**Determination of the pressure that yields a prescribed minimum direct gap in Ga3InO6 (Cm)**

A sequence of runs with HSE06@PBE in GPAW is carried out to identify the pressure at which the minimum direct gap of Ga3InO6 (Cm) equals 3.559 eV within 0.020 eV. The geometries used here had been obtained beforehand by relaxation with PBEsol. The settings considered here are restricted to 0, 3, 6, 9 and 12 GPa.

At 6 GPa, a value of 3.664 eV is obtained. The value is too high. To determine which way the setting should be changed, a further run is performed at 9 GPa, which gives 3.770 eV. A linear estimate from the last two runs places the target near 3.0 GPa. The closest setting available is 3 GPa, and it yields 3.555 eV. This lies within the tolerance, and the search was concluded after three runs.